This search looks for the biaxial strain in the (11-20) plane that brings the minimum direct gap of GeSiC2 (P3m1) to 4.21 eV, with a tolerance of 0.03 eV, using HSE06 calculations run in VASP. The crystal structures used here had been relaxed beforehand with PBEsol. The available settings for this search are 0, +1.2, +2.4 and +3.6 %, so the answer has to be taken from these alone.

Starting at 0 %, we obtain 4.89 eV. The starting setting was at one end of the range, and the value it produced is too high. This leaves only settings on one side to try. We therefore continue with +2.4 %, which yields 4.49 eV.

A straight line through the last two runs reaches the target at about +4.1 %. The nearest available setting is +3.6 %, which gives 4.23 eV. This is within the tolerance of the target, so the search ends here.

For reference, every run from the preceding steps is collected here in chronological order.

| strain (%) | minimum direct gap (eV) |
|---|---|
| 0 | 4.89 |
| 2.4 | 4.49 |
| 3.6 | 4.23 |